The question is which strain along [111] under uniaxial stress brings the volume per atom of MgO (rock salt) to 8.976 Å³ within 0.007 Å³. I calculate this with LDA in Quantum ESPRESSO. My calculations cover -2.4, -1.6, -0.8 and 0 % and nothing else.

Starting at 0 %, I get 9.023 Å³. The value so far is too high. Since stretching a crystal usually gives it more volume, I moved to −0.8 %, which gave 8.974 Å³. With this, the search is done. The result is within the tolerance, and it took two runs. An interpolation between runs puts exactly 8.976 Å³ at about −0.767 %.